Among 11 crystals that contain selenium, we seek one with a density of 8.118 g/cm³, allowing a deviation of 0.080 g/cm³. Each candidate is calculated separately with PBE, using VASP. For every candidate, the mean atomic mass is known in advance and is listed in the following table.

<table>
<tr><th>candidate</th><th>structure</th><th>mean atomic mass (u)</th></tr>
<tr><td>Zn4SeO3</td><td>P6_3mc</td><td>48.6</td></tr>
<tr><td>Zr2TeSe</td><td>Pmmm</td><td>97.3</td></tr>
<tr><td>ZrHfSe4</td><td>P4/mmm</td><td>97.6</td></tr>
<tr><td>GaBiSe4</td><td>Cmmm</td><td>99.1</td></tr>
<tr><td>HoSe</td><td>rock salt</td><td>122.0</td></tr>
<tr><td>BSe</td><td>NiAs type</td><td>44.9</td></tr>
<tr><td>Sn4SeS3</td><td>P1</td><td>81.2</td></tr>
<tr><td>ZrAg4Se3</td><td>P4/mmm</td><td>95.0</td></tr>
<tr><td>BeCdTeSe</td><td>P4/mmm</td><td>82.0</td></tr>
<tr><td>GaGe2Se</td><td>P-3m1</td><td>73.5</td></tr>
<tr><td>BaCd3Se4</td><td>R-3m</td><td>98.8</td></tr>
</table>

For crystals that contain selenium, earlier results show that the mean atomic mass and the density mostly rise together, with a higher mean atomic mass usually meaning a higher density. This pattern guided which candidates were tried.

The search starts with ZrAg4Se3, whose density comes out at 7.559 g/cm³. Since the value lies below the target, the search moves to a higher mean atomic mass and takes GaBiSe4 (99.1 u), which yields 6.111 g/cm³. Contrary to the rule of thumb, GaBiSe4 took the value further from the target. The mean atomic mass evidently does not decide the outcome by itself, and the search goes on. To bring the value up, the search turns to HoSe, which has a higher mean atomic mass of 122.0 u. Its result is 8.107 g/cm³. With this the search ended, since this crystal meets the target of 8.118 g/cm³, after three runs in total.